The task is to find the biaxial strain in the (0001) plane at which the density of Si5P6O25 (R-3) reaches 2.587 g/cm³, within 0.007 g/cm³. Calculations with PBE in Quantum ESPRESSO 7.5 answer this. Calculations are available only at 0, +1.2, +2.4 and +3.6 %.

The first run is at +2.4 %. It gives 2.606 g/cm³. A result that is too high calls for a change of setting. The change is chosen because stretching a crystal usually lowers its density. +3.6 % is taken next. It yields 2.571 g/cm³. No setting meets the tolerance. The target of 2.587 g/cm³ falls between the results for +2.4 % and +3.6 %. These two settings are neighbours. +3.6 % comes closest, at 2.571 g/cm³. Linear interpolation puts the target at about +3.1 %.